**Screening crystals that contain zirconium for a chosen band gap**

Target: a band gap of 3.5 eV (tolerance 0.2 eV) among 10 crystals that contain zirconium. I run AM05 in Quantum ESPRESSO 7.5 on one candidate after another. The structures were relaxed beforehand with PBE, not with the method used here.

The candidates with their known mean atomic mass:

```
candidate,structure,mean atomic mass (u)
ZrHfO4,P-4m2,56
ZrTaSi2,Pmn2_1,82
Ba3ZrSn2O9,Cmmm,59
NaLaZr2O6,I-42m,44
Zr2TiN3,P-3m1,45
ZrN,rock salt,53
ZrHfNi2Sn2,R3m,104
ZrTiGe2,Pmn2_1,71
ZrO2,P4_2/mnm,41
Rb2ZrF6,P-3m1,42
```

I go by a trend from earlier results for crystals that contain zirconium: the ones with a higher mean atomic mass mostly have a smaller band gap.

For ZrN, the first candidate, the band gap is 0.0 eV.

Too low. I switch to a lower mean atomic mass, choosing ZrO2 at 41 u: 3.5 eV.

It matches 3.5 eV within the tolerance, so this is the crystal I wanted.